# Choice of biaxial strain in the (0001) plane for a target mean nearest-neighbour distance in ZrHf5N6 (P-6m2)

The biaxial strain in the (0001) plane at which the mean nearest-neighbour distance of ZrHf5N6 (P-6m2) equals 2.2501 Å, to within 0.0020 Å, is found by calculations in VASP with r2SCAN. Runs can be carried out at -3, -2, -1 and 0 % and at no other setting.

The first run, at 0 %, gives 2.2603 Å. The last result is too high, and stretching a crystal usually moves its atoms apart. Accordingly, -1 % is tried next. It yields 2.2490 Å. The tolerance is met, so no further run is needed. An exact value of 2.2501 Å corresponds, by interpolation, to about -0.90 %.